# Finding the strain along [0001] under uniaxial stress at which AlNiCu2 (R-3m) reaches a chosen mean nearest-neighbour distance

Using SIESTA 5.4.2 with vdW-DF-cx, several runs were made to find the strain along [0001] under uniaxial stress at which AlNiCu2 (R-3m) has a mean nearest-neighbour distance of 2.5267 Å, allowing a difference of 0.0010 Å. Calculations can only be carried out at the following settings: 0, +0.75, +1.5 and +2.25 %.

A first run is made at 0 %, and it gives 2.5167 Å. The current result is too low. From physics it is known that stretching a crystal usually moves its atoms apart. Following this, the next run used +0.75 % and gave 2.5267 Å. The result is within the tolerance, so the search is complete after two runs.